# Finding the uniaxial strain along x at which BN (P6_3/mmc) attains a chosen pressure

I sought the uniaxial strain along x at which the pressure of BN (P6_3/mmc) reaches -9.21 GPa within 1.00 GPa, using r2SCAN+rVV10 calculations in the unnamed plane-wave code. Calculations can be carried out only at the following settings: -0.92, -0.88, +2.85 and +5.35 %.

The first run, at -0.92 %, gave 3.56 GPa.

The value obtained so far was too high. Since stretching a crystal lowers the pressure in it, I chose +2.85 % as the next setting, which gave -9.91 GPa.

With this value inside the tolerance, I stopped the search after two runs in total.

Between the computed settings, -9.21 GPa would be reached exactly at approximately +2.6541 %.